Among 10 indium-doped crystals that contain silicon, which one reaches a change in volume per atom of 2.7 % within 0.2 %? The change in volume per atom is calculated for a single candidate at a time, using PET-OMat-S in UPET.

The following table summarises what earlier calculations tell us about the distance to the site's neighbours of each candidate.

```
candidate   crystal structure                      defect  mean distance to neighbours (Å)
SiGe2Sn                  P3m1  In-doped, cell of 32 atoms                             2.61
Si5Ge6Sn                 P3m1  In-doped, cell of 48 atoms                             2.59
Hf2SiGeO8                 I-4  In-doped, cell of 24 atoms                             2.30
SiGe3Sn2N8                 Cm  In-doped, cell of 28 atoms                             2.19
Si2Ge3Sn                I-4m2  In-doped, cell of 30 atoms                             2.61
LaNbSi2O8               I-4m2  In-doped, cell of 36 atoms                             2.01
Si3GeSn2N8                 C2  In-doped, cell of 28 atoms                             2.11
Si4Ge                    Imma  In-doped, cell of 30 atoms                             2.55
Si5GeN8                  R-3m  In-doped, cell of 56 atoms                             2.13
Si2SnO6                    C2  In-doped, cell of 36 atoms                             2.04
```

Earlier results for indium-doped crystals that contain silicon show that those with a larger distance to the site's neighbours mostly have a smaller change in volume per atom, and we use this to guide the choice.

1. For the first candidate, In-doped Si3GeSn2N8, the calculation gives 4.7 %.
2. The result is above the target, so we pick a crystal with a larger distance to the site's neighbours. In-doped Hf2SiGeO8, at 2.30 Å, gives 2.2 %.
3. The straight line through the last two results meets the target at a distance to the site's neighbours of about 2.26 Å, so In-doped SiGe3Sn2N8, with 2.19 Å, comes next. It gives 3.0 %.

No untried candidate has a distance to the site's neighbours between 2.19 Å and 2.30 Å, which is where the results so far and the search rule place the wanted crystal. The search therefore closes here, after three runs, with In-doped SiGe3Sn2N8's 3.0 % as the closest result.